Here we look for a share of Pt replaced by Ni that brings the volume per atom of AuPdPt2 (Pmm2) to 14.997 Å³. The tolerance is 0.090 Å³. The runs use EAM in LAMMPS. Keep the available settings in mind. They are 0, 25, 50, 75 and 100 %, and nothing in between.

First run: at 0 %, we get 15.462 Å³. Since the first setting was at the end of the list and gave a value that is too high, the remaining settings all lie on one side. We take 50 %. The result is 14.420 Å³. A straight line through the last two runs reaches the target at about 22 %. The nearest available setting is 25 %. It gives 14.935 Å³. That is within the tolerance, so the search stops here.